For 10 crystals that contain copper, the question is which one reaches a formation energy of −1.302 eV/atom within 0.060 eV/atom. One candidate after another is calculated with PBE, using the unnamed code. The mean atomic mass is already known for every candidate and is listed below.

| candidate | structure | mean atomic mass (u) |
|---|---|---|
| Rb5CuSe3 | P-62m | 81 |
| Al3Cu5 | P-6m2 | 50 |
| CrCuAs | P-62m | 63 |
| InCu | CsCl type | 89 |
| Cs2AlCuCl6 | Fm-3m | 57 |
| CuPdGe4 | R-3m | 77 |
| LiTi4CuS8 | F-43m | 37 |
| CuSnPF | P4/mmm | 58 |
| Cu2GeSe3 | Imm2 | 73 |
| Li2CuWMoO8 | P1 | 37 |

For crystals that contain copper, earlier results indicate that the formation energy is mostly higher where the mean atomic mass is higher. This trend guides the choice. The first candidate is Cu2GeSe3, with a calculated formation energy of −0.245 eV/atom. A lower mean atomic mass is needed after this high result, and Al3Cu5, at 50 u, is calculated next, giving −0.141 eV/atom. With Al3Cu5, the value moves away from the target despite the rule of thumb, so the mean atomic mass cannot be all that counts. The search proceeds. Because the last result is too high, LiTi4CuS8 is chosen next for its lower mean atomic mass, 37 u. It yields −1.276 eV/atom. In total three runs were needed to find the crystal that was looked for.